# A chosen mean nearest-neighbour distance for CoCu2SiS4 (I-42m), reached by varying the biaxial strain in the (001) plane

The target for CoCu2SiS4 (I-42m) is a mean nearest-neighbour distance of 2.2107 Å, within 0.0006 Å. The setting to find is the biaxial strain in the (001) plane, and PBEsol calculations in SIESTA 5.4.2 are used for it. The available settings are -0.8, 0, +0.8 and +1.6 %, and no others.

The first run, at 0 %, gives 2.2030 Å. We are too low at the moment. Since stretching a crystal usually moves its atoms apart, +0.8 % is the sensible next step. It comes out at 2.2068 Å.

A linear estimate from the last two points puts the target near +1.62 %. We run the closest available setting, +1.6 %, and get 2.2109 Å. This meets the target, and we stop.